We require a crystal, from 11 crystals that contain silicon, whose band gap is 1.5 eV (tolerance 0.2 eV). Each candidate is calculated in turn with VASP at the HSE06 level. Structural relaxation was carried out separately, with rev-vdW-DF2, prior to these calculations. For guidance, the mean atomic mass of each candidate, already known, is tabulated below.

| candidate | structure | mean atomic mass (u) |
|---|---|---|
| AlSiSe | R-3m | 45 |
| Si4Sb3Br3 | P2_1/m | 72 |
| SiSe2 | Pa-3 | 62 |
| Si2GeC | P-6m2 | 35 |
| GeSiO3 | R-3 | 30 |
| AlSiS | R-3m | 29 |
| SiC | wurtzite | 20 |
| CdSiCl6 | R3 | 44 |
| AlSiTe | R-3m | 61 |
| SiGe2C | P-6m2 | 46 |
| SiSe2 | CdI2 type | 62 |

Earlier results for crystals that contain silicon show that those with a higher mean atomic mass mostly have a smaller band gap. This guides the choice of candidates.

The first candidate is Si4Sb3Br3, with a band gap of 0.0 eV. The value falls short of the target. We therefore moved to AlSiTe, whose mean atomic mass is lower at 61 u, and obtained 1.5 eV. That matches the target of 1.5 eV, so this is the crystal being looked for.